A crystal with a target longitudinal speed of sound among crystals that contain aluminium

This section asks which of 14 crystals that contain aluminium reaches a longitudinal speed of sound of 4.9 km/s, to within 0.2 km/s. Candidates are calculated one by one with MACE-MPA-0 in MACE 0.3.16. Earlier calculations give the volume per atom of every candidate. These values are collected in the table below.

| candidate | structure | volume per atom (Å³) |
|---|---|---|
| Al8CuAg3 | C222 | 17.18 |
| Sc3AlO6 | R3 | 11.06 |
| AlCdNO | Pmc2_1 | 13.07 |
| Al6NiPt2Ru3 | Cmmm | 13.63 |
| NbAlO4 | Pmn2_1 | 13.77 |
| VAlNi2O6 | R3 | 9.66 |
| AlIn3O6 | R3 | 11.90 |
| Al3BP2N2 | P-4m2 | 13.10 |
| AlAg2BS4 | I-4 | 19.03 |
| Al2GaBP3N | Amm2 | 15.77 |
| AlInNi2 | P4/mmm | 13.90 |
| Al5CoIr | Cm | 14.24 |
| Al3GaInN5 | R3m | 11.80 |
| AlGaB2N4 | P-42m | 8.34 |

Earlier results for crystals that contain aluminium show that those with a larger volume per atom mostly have a lower longitudinal speed of sound. This guides the choice of candidates.

The first calculation is for Al6NiPt2Ru3. It yields a longitudinal speed of sound of 6.0 km/s.

Since the result is too high, Al2GaBP3N is chosen next for its larger volume per atom of 15.77 Å³. It yields 6.6 km/s.

With Al2GaBP3N, the search moved away from the target despite the rule of thumb. The volume per atom is only part of the picture. Since the result lies above the target, a crystal with a larger volume per atom is taken next: AlAg2BS4, at 19.03 Å³, which gives 5.0 km/s.

With this result, the target of 4.9 km/s is met within the tolerance. The crystal sought has thus been found.